Which share of In replaced by Ga gives InSe (P-6m2) the mean nearest-neighbour distance I want

This page records a search for the share of In replaced by Ga that brings the mean nearest-neighbour distance of InSe (P-6m2) to 2.6632 Å (tolerance 0.0100 Å), using SevenNet-l3i5+D3(BJ) in SevenNet. I have 0, 12.5, 50, 87.5 and 100 % to choose from when setting up runs, and nothing in between.

I started at 87.5 %, which gives 2.4724 Å. The value is below the target. To see which direction raises it, I ran 50 % next and got 2.5085 Å. Not far enough yet, so the next run is further along at 12.5 %, which gives 2.6217 Å. Right direction, not far enough yet. Next is 0 %, giving 2.6593 Å. That meets the target: 0 %, with 2.6593 Å, after four runs.